Here are 12 crystals that contain tin. We want one whose minimum direct gap comes to 3.7 eV, within 0.1 eV. Candidates are calculated one after another with PBEsol in GPAW. For each candidate, the formation energy comes from earlier calculations. They are listed below.

| candidate | structure | formation energy (eV/atom) |
|---|---|---|
| ScTaSn2O6 | Pmm2 | -2.361 |
| Hf2SnPbO6 | P4/mmm | -2.470 |
| CaHfSnPbO6 | F-43m | -2.363 |
| Sr3Hf2SnO9 | P-3m1 | -3.026 |
| Cs2BaSnBr2Cl4 | I4/mmm | -1.830 |
| Zn2Sn2SeS3 | P3m1 | -0.468 |
| NaYSn2O6 | P4/mmm | -2.087 |
| Si10GeSn | Cm | 0.052 |
| Mg4ZrSi2SnN8 | P1 | -1.047 |
| HfGe2SnO8 | P2/m | -2.141 |
| Zn3CdSn2O8 | Imm2 | -1.523 |
| HfSn3Se2S6 | C2 | -0.650 |

For crystals that contain tin, the formation energy and the minimum direct gap tend to move in opposite directions. Earlier results show that a higher formation energy mostly means a smaller minimum direct gap. The search follows that hint.

The first candidate is HfGe2SnO8. Its minimum direct gap comes out at 1.4 eV. This is below the target. A candidate with a lower formation energy should help, and Sr3Hf2SnO9 has one, at -3.026 eV/atom. Its result is 4.5 eV. A straight line through the last two results puts the target at a formation energy of about -2.798 eV/atom. Of the candidates left, Hf2SnPbO6 comes nearest, at -2.470 eV/atom. It gives 2.0 eV. The search ends here without a match. Judging by the results so far and the rule that guided the search, the wanted crystal should have a formation energy between -3.026 eV/atom and -2.470 eV/atom. None of the untried candidates falls in that range. The closest result came from Sr3Hf2SnO9, with 4.5 eV.